Choosing the strain along [010] under uniaxial stress at which SiC (Imm2) attains a required volume per atom

For SiC (Imm2), which strain along [010] under uniaxial stress gives a volume per atom of 11.20 Å³, within 0.01 Å³? We answer this with calculations in GPAW, using PBEsol. Runs are possible at -1.5, -0.75, 0, +0.75 and +1.5 % and at no other settings.

A first calculation at 0 % yields 11.29 Å³.

So far the result is too high. Given that stretching a crystal usually gives it more volume, the setting on the side indicated is -1.5 %, and it yields 11.20 Å³. That is close enough to the target to count, and the search ends here.